Selecting a crystal from crystals of four elements by its transverse speed of sound

Among 11 crystals of four elements, a crystal with a transverse speed of sound of 3.99 km/s is sought, with a tolerance of 0.09 km/s. Each candidate is calculated in turn, using PBEsol in the unnamed plane-wave code.

For each candidate, the volume per atom is available from earlier calculations. The table that follows gives these values.

<table>
<tr><th>candidate</th><th>structure</th><th>volume per atom (Å³)</th></tr>
<tr><td>AlCd2AgSe4</td><td>I-42m</td><td>26.04</td></tr>
<tr><td>Cd2SiSnP4</td><td>I-4</td><td>22.91</td></tr>
<tr><td>Mg2SiSnN4</td><td>Pc</td><td>12.23</td></tr>
<tr><td>AlGaIn2Sb4</td><td>R3m</td><td>31.69</td></tr>
<tr><td>TaNbGa2O8</td><td>Cm</td><td>12.45</td></tr>
<tr><td>TiAlNiIr</td><td>P4mm</td><td>13.28</td></tr>
<tr><td>GaIn2AsP2</td><td>Cc</td><td>24.32</td></tr>
<tr><td>MnCoIrSi</td><td>F-43m</td><td>12.14</td></tr>
<tr><td>SrTi2PbO6</td><td>P4/mmm</td><td>11.91</td></tr>
<tr><td>Ba2ZnAsN</td><td>P2_1/m</td><td>25.21</td></tr>
<tr><td>BaSrGe2O6</td><td>Fm-3m</td><td>11.49</td></tr>
</table>

The choice of candidates rests on earlier results for crystals of four elements. In these, the transverse speed of sound is mostly lower where the volume per atom is larger.

BaSrGe2O6 is calculated first. The result is 4.26 km/s.

Since the result lies above the target, a crystal with a larger volume per atom is taken next: TaNbGa2O8, at 12.45 Å³, which gives 3.28 km/s.

Being below the target, this calls for a candidate with a smaller volume per atom. SrTi2PbO6, at 11.91 Å³, gives 3.99 km/s.

The target was 3.99 km/s, and this result lies within the tolerance. This crystal is therefore the one that was sought.